I ask which of 10 crystals that contain indium has a band gap of 2.859 eV, within 0.090 eV, and calculate the band gap for one candidate at a time with PBE in CP2K.

The following table collects the formation energies of the candidates, taken from earlier calculations.

```
candidate	structure	formation energy (eV/atom)
AlGa4InN6	P3m1	-0.5022
ScAlInN3	C2/m	-0.8147
In4Se2SBr	Cm	-0.4081
GaIn2Sb3	Cc	-0.1293
CsInCl3	P6_3/mmc	-1.3483
InI	zinc blende	-0.5495
Na2InBr2Cl	P3m1	-1.4189
AlInAsP	Pmn2_1	-0.3900
Ga2InSbAs2	Imm2	-0.2340
InRh2Ge3	Fmm2	-0.2548
```

The choice is guided by a trend seen earlier for crystals that contain indium. Where the formation energy is higher, the band gap is mostly smaller. A first calculation, for AlInAsP, gives a band gap of 0.652 eV. Too low. I therefore pick CsInCl3, whose formation energy is lower at −1.3483 eV/atom, and obtain 0.000 eV. Contrary to the rule of thumb, CsInCl3 lands further from the target. The formation energy evidently does not decide everything, and the search goes on. Since the result lies below the target, I choose a candidate with a lower formation energy. It is Na2InBr2Cl (−1.4189 eV/atom), and the result is 2.898 eV. With this result the crystal matches the target, and I stop.